# Identification of a crystal with the required substitution energy among antimony-doped crystals

Sought is the crystal among 13 antimony-doped crystals with a substitution energy of 4.97 eV, within 0.20 eV. The substitution energy is calculated one candidate at a time with SevenNet-l3i5 in SevenNet 0.13.0.

The table below lists the change in volume per atom of every candidate, as obtained in earlier calculations.

```
candidate,crystal structure,defect,change in volume (%)
MgZn2O3,Cmc2_1,"Sb-doped, cell of 24 atoms",4.0
ZnCd2HgTe4,P3m1,"Sb-doped, cell of 32 atoms",0.0
Ni2MoSi3,R3m,"Sb-doped, cell of 24 atoms",3.0
SiC,wurtzite,"Sb-doped, cell of 48 atoms",4.0
WSiGe,C2/m,"Sb-doped, cell of 36 atoms",1.4
Sn2SeS3,Ima2,"Sb-doped, cell of 24 atoms",0.4
Co,hcp,"Sb-doped, cell of 36 atoms",2.2
Si2Ge3Sn,P3m1,"Sb-doped, cell of 24 atoms",1.8
W3Si4Ge2,C2/m,"Sb-doped, cell of 27 atoms",2.4
GeTe,R3m,"Sb-doped, cell of 32 atoms",1.0
Si2Sn,Cm,"Sb-doped, cell of 36 atoms",0.0
SiGe,P-6m2,"Sb-doped, +0.8% biaxial strain in the (0001) plane, cell of 36 atoms",0.7
Cu2O,Pn-3m,"Sb-doped, cell of 24 atoms",-0.3
```

The choice is guided by a trend seen in earlier results for antimony-doped crystals: the change in volume per atom and the substitution energy mostly rise together.

For Sb-doped W3Si4Ge2, the first candidate, the substitution energy comes out as 2.05 eV. The result is too low. Sb-doped MgZn2O3, whose change in volume per atom is larger at 4.0 %, follows and gives 4.92 eV. The crystal sought is thus identified after two runs.